Out of 8 crystals with the antifluorite structure, the search looks for one with a density of states near the Fermi level of 0.303 states/eV per atom ± 0.010 states/eV per atom. Each candidate is calculated in turn with optB88-vdW in VASP 6.6.1.

The table below lists, for each candidate, the volume per atom obtained in earlier calculations.

```json
[
  {"candidate": "In2Pt", "volume per atom (Å³)": 22.602},
  {"candidate": "Cu2O", "volume per atom (Å³)": 11.418},
  {"candidate": "Mg2Pt", "volume per atom (Å³)": 20.331},
  {"candidate": "Al2Au", "volume per atom (Å³)": 18.504},
  {"candidate": "Ga2Au", "volume per atom (Å³)": 20.002},
  {"candidate": "Ga2Pt", "volume per atom (Å³)": 18.131},
  {"candidate": "Al2Pt", "volume per atom (Å³)": 17.477},
  {"candidate": "Al2Co", "volume per atom (Å³)": 14.985}
]
```

Among crystals with the antifluorite structure, a larger volume per atom has mostly gone with a lower density of states near the Fermi level in earlier results, and the search uses this as a guide.

The search starts with Al2Pt, which gives 0.397 states/eV per atom. The value is above the target. Next comes a crystal with a larger volume per atom: Al2Au, at 18.504 Å³. Its result is 0.310 states/eV per atom. This value lies within the tolerance, which identifies the crystal sought. The search stops after two runs.